We want the mean nearest-neighbour distance of In2AsP (P-4m2) to be 2.3799 Å, within 0.0070 Å. The question is which share of In replaced by Al gives this. Calculations with PET-OMAD-S+D3(BJ) in UPET answer it. Calculations are available only at 0, 25, 50, 75 and 100 %.

First, a run at 0 %. This gives 2.5503 Å. Step 2. The value from the first run is too high. That run used an end setting, so all remaining settings lie on one side of it. We take 50 % next. The result is 2.4191 Å. A straight line through the last two runs reaches the target at about 65 %. The nearest setting available is 75 %. It gives 2.3948 Å. The last two runs define a straight line. On it, the target lies at roughly 90 %. The closest setting we can use is 100 %, which gives 2.3780 Å. This value is close enough to the target of 2.3799 Å. The search stops here.